The task is to find a crystal with a volume per atom of 18.801 Å³, within 0.500 Å³. There are 10 crystals of space group P-6m2 to choose from. We calculate them one by one with rVV10 in the unnamed plane-wave code. Each candidate's mean atomic mass is known in advance. It is listed below.

| candidate | mean atomic mass (u) |
|---|---|
| NbTeS | 84.19 |
| TiMo3Se8 | 80.62 |
| CdSnS2 | 73.81 |
| InBP2 | 46.89 |
| CdSnSe2 | 97.27 |
| WMoP2Cl2 | 68.77 |
| HgGeSe2 | 107.79 |
| WMoTe4 | 131.70 |
| CdSnTe2 | 121.58 |
| WSnSe2S2 | 87.44 |

Among crystals of space group P-6m2, a higher mean atomic mass mostly goes with a larger volume per atom. Earlier results show this. It guides our choice.

Our first choice is NbTeS. The calculated volume per atom is 23.573 Å³. The result is too high. A crystal with a lower mean atomic mass should help. We choose WMoP2Cl2, at 68.77 u, and get 18.501 Å³. With this crystal the search is complete.